The question here is which thickness of a film with (11-20) faces brings the ionisation energy of ZnHgSeS (P3m1) to 5.81 eV within 0.02 eV, and we address it with PBEsol in the unnamed plane-wave code. Runs were possible at 4, 6.1, 8.1 and 10.1 Å and at no other settings, which limits the question to these points.

A first calculation at 10.1 Å gives 5.52 eV. With the first run at a limit of the range and its value too low, the search could move in one direction only. It turned next to 8.1 Å, and the result was 5.67 eV.

Since the last change was in the right direction but too small, we go further to 4 Å and obtain 5.86 eV. Since the target falls between the values at 4 Å and 8.1 Å, we try 6.1 Å, which lies in between, and obtain 5.82 eV. This lies within the tolerance, so the search ends here.